At what biaxial strain in the (0001) plane is the mean nearest-neighbour distance of BaAlSi (P-6m2) equal to 2.805 Å, within 0.001 Å? We settle this with AM05 calculations in VASP. Calculations can be done at -1.5, -1, -0.5 and 0 % and at no other settings.

We start at 0 % and get 2.833 Å. We are too high at the moment. Recall that stretching a crystal usually moves its atoms apart. Following that, we try -1 % next, which gives 2.814 Å. A linear estimate from the last two points puts the target near -1.47 %, so we run at -1.5 %, the closest setting, and get 2.805 Å. This is within the tolerance, and no further runs are needed.